For InP (zinc blende), we seek the biaxial strain in the (111) plane at which the volume per atom equals 24.87 Å³ within 0.05 Å³, using PBEsol calculations in VASP. For reference, the available settings are -1.5, -0.75, 0, +0.75 and +1.5 %, and no others.

At 0 %, the first calculation yields 25.40 Å³. The current value is too high. From physics, stretching a crystal usually gives it more volume, so the search steps to -0.75 %. This gives 25.14 Å³. A linear estimate based on the two most recent runs points to about -1.53 %. Running at the nearest setting, -1.5 %, gives 24.87 Å³. The result meets the target within the tolerance, which ends the search after three runs.